**Biaxial strain in the (100) plane needed for a target mean nearest-neighbour distance in Sc2Ge2O7 (C2/m)**

Target: a mean nearest-neighbour distance of 1.8002 Å for Sc2Ge2O7 (C2/m), within 0.0006 Å. Setting varied: biaxial strain in the (100) plane. Method: HSE06 in the unnamed plane-wave code. The data set covers -1.5, -0.75, 0, +0.75 and +1.5 % and no other settings.

First run: at 0 %, 1.8027 Å.

The current value is too high. The next setting is −0.75 %, because stretching a crystal usually moves its atoms apart. The result is 1.8000 Å. That is within the tolerance. In total the search took two runs.